**The biaxial strain in the (10-10) plane that gives GaInAs2 (P3m1) a chosen maximum zone-centre phonon frequency without LO shift**

We seek the biaxial strain in the (10-10) plane for which the maximum zone-centre phonon frequency without LO shift of GaInAs2 (P3m1) equals 235 cm⁻¹ within 1 cm⁻¹. The calculations are done with PET-OMat-S using UPET 0.3.1. Calculations could be carried out at -3, -2, -1 and 0 % and at no other settings.

Run one is at 0 %, with a result of 229 cm⁻¹. Since the first setting lies at one end of the range, a result that is too low leaves only one side open. The search moves to −2 %. This run gives 240 cm⁻¹. By a linear estimate, the target lies at roughly −1.1 %. The run is made at −1 %, the nearest available setting. It returns 235 cm⁻¹. This value meets the target of 235 cm⁻¹ within the tolerance. The search is complete.